The aim is to find the strain along [100] under uniaxial stress that brings the mean nearest-neighbour distance of ZrTiGe2 (Amm2) to 2.683 Å, within 0.001 Å. This is done by a sequence of calculations with PET-OMat-S in UPET. The settings open to calculation are restricted to -1.5, -0.75, 0, +0.75 and +1.5 %.

The first run, at 0 %, gives 2.672 Å. The value obtained so far is too low. Since stretching a crystal usually moves its atoms apart, the next run is made at +1.5 %, which gives 2.683 Å. Since this falls within the tolerance, the search is complete, two runs having been made.